We want the share of Nb replaced by Ta at which Nb2AsP (Cm) has a formation energy of -0.823 eV/atom, to within 0.006 eV/atom, and we find it with PET-MAD-S 1.6 calculations in UPET. The choice is limited to the settings that can actually be calculated, namely 0, 25, 50, 75 and 100 %.

The first run, at 75 %, gives -0.852 eV/atom.

That lies below the target. To see which way to go, a second run is made at 100 %, and it gives -0.822 eV/atom. That is close enough, and the search ends.